Searching crystals of space group P3m1 that contain copper for a chosen formation energy

Our goal is a formation energy of -0.438 eV/atom, within 0.020 eV/atom, among 10 crystals of space group P3m1 that contain copper. We compute the formation energy of one candidate after another with SevenNet-0 in SevenNet. Earlier calculations give the mean nearest-neighbour distance of each candidate:

```
candidate   mean nearest-neighbour distance (Å)
Al2CuAg                                    2.62
Al3CuAg                                    2.54
InCuO2                                     2.08
InCoCu                                     2.57
InNi2CuBi                                  2.56
Cu7HgTe2S6                                 2.30
AlCuTe2                                    2.58
Mn3Cu3Sb2P                                 2.50
CuAgSn2                                    2.80
Al4Ni5Cu3                                  2.45
```

The choice follows a trend seen in earlier results for crystals of space group P3m1 that contain copper. Those with a larger mean nearest-neighbour distance mostly have a higher formation energy.

1. For CuAgSn2, our first candidate, the formation energy is 0.165 eV/atom.
2. Since the value lies above the target, we move to a smaller mean nearest-neighbour distance and take Al4Ni5Cu3, at 2.45 Å. It yields -0.431 eV/atom.

This crystal meets the requirement, and we end the search.